I am looking for a crystal among 9 crystals of two elements whose refractive index is 1.492, give or take 0.010. Each candidate is calculated separately with PBEsol in Quantum ESPRESSO. I collected the minimum direct gap of the candidates from earlier calculations in the following table.

| candidate | structure | minimum direct gap (eV) |
|---|---|---|
| GeO2 | P6_322 | 3.40 |
| LiI | wurtzite | 4.31 |
| CsBr | CsCl type | 4.44 |
| SiO2 | C222_1 | 5.62 |
| CsCl | rock salt | 4.96 |
| AlF3 | ReO3 type | 8.34 |
| ZrO2 | Pca2_1 | 3.98 |
| RbI | rock salt | 3.79 |
| NaCl | rock salt | 4.99 |

Earlier results for crystals of two elements show that those with a larger minimum direct gap mostly have a lower refractive index. This relation guides the choice among the candidates. For GeO2, the first candidate, I get 1.630. That is too high, so the next candidate should have a larger minimum direct gap. I chose ZrO2, whose minimum direct gap is 3.98 eV. It gives 2.349. The rule of thumb fails for ZrO2, whose result is further from the target. I note that minimum direct gap is not decisive and go on. Since the result is above the target, I picked a crystal with a larger minimum direct gap: AlF3, at 8.34 eV. It gives 1.385. That is too low, so the next candidate should have a smaller minimum direct gap. I chose SiO2, whose minimum direct gap is 5.62 eV. It gives 1.494. This crystal meets the criterion, so I stopped after four runs.